Determination of the biaxial strain in the (0001) plane that gave Al2PN (P3m1) the wanted density

The task was to find the biaxial strain in the (0001) plane at which the density of Al2PN (P3m1) reached 2.58 g/cm³, within 0.01 g/cm³. This was determined with RPBE calculations in GPAW. The calculations could be set up at -2.4, -1.2, 0, +1.2 and +2.4 % and at no other settings.

The search started at 0 %, which gave 2.63 g/cm³.

Because stretching a crystal usually lowers its density, and because the value so far was too high, the search continued with +1.2 %. This run gave 2.58 g/cm³. This was within the tolerance, and the search ended after two runs.